**On the choice of pressure that gives Li4AgBr5 (I4/mmm) a desired mean nearest-neighbour distance**

This section follows a search for the pressure that gives Li4AgBr5 (I4/mmm) a mean nearest-neighbour distance of 2.677 Å, within 0.003 Å, the mean nearest-neighbour distance being calculated with PBE in ABINIT. The search is confined to the settings 0, 0.5, 1 and 2 GPa, since these are the only ones at which a run can be made.

At 0 GPa, the starting point, the result is 2.734 Å. It is known that pressure usually brings the atoms closer together. With the current value too high, this fixes the side on which the search must continue, and the run with 0.5 GPa returned 2.718 Å. The last two runs, joined by a straight line, suggest that the target is reached at about 1.78 GPa. We therefore take 2 GPa, the nearest setting, and obtain 2.676 Å. The result falls within the tolerance of the target, and the search is complete after three runs.